# Finding the pressure that gives HgPbTe2 (R-3m) a chosen lattice parameter c

Runs with r2SCAN in VASP 6.6.1 are used to find the pressure that brings the lattice parameter c of HgPbTe2 (R-3m) to 21.610 Å, within 0.030 Å. The choice is limited to 0, 1, 2 and 3 GPa, since runs are possible only there.

The search starts at 0 GPa, which gives 21.690 Å.

The value so far is too high. Since pressure usually shortens the lattice parameters, the next setting is 2 GPa, which gives 21.378 Å.

Since the results at 0 GPa and 2 GPa bracket the target, 1 GPa is tried next and gives 21.531 Å.

The target of 21.610 Å falls between the results for the adjacent settings 0 GPa and 1 GPa, and neither is within the tolerance. Interpolation gives about 0.5 GPa. Of the settings available, 1 GPa is closest, with 21.531 Å.